### Zn2SiGeP4 (Pc): setting volume per atom by biaxial strain in the (010) plane

Zn2SiGeP4 (Pc): the biaxial strain in the (010) plane that gives a volume per atom of 19.54 Å³ within 0.05 Å³ is sought. Each run uses PET-OMat-S+D3(BJ) in UPET. The available settings are 0, +1.2, +2.4 and +3.6 %, and no others can be run.

The first calculation, at 0 %, returns 19.21 Å³. Current result: too low. Because stretching a crystal usually gives it more volume, +2.4 % is the setting to try next. The run gives 19.87 Å³. Drawing a line through the last two results gives about +1.2 %. At +1.2 % the result is 19.53 Å³. That meets the target of 19.54 Å³ within tolerance. Search closed after three runs.

The table gives all runs described here, in chronological order.

| strain (%) | volume per atom (Å³) |
|---|---|
| 0 | 19.21 |
| 2.4 | 19.87 |
| 1.2 | 19.53 |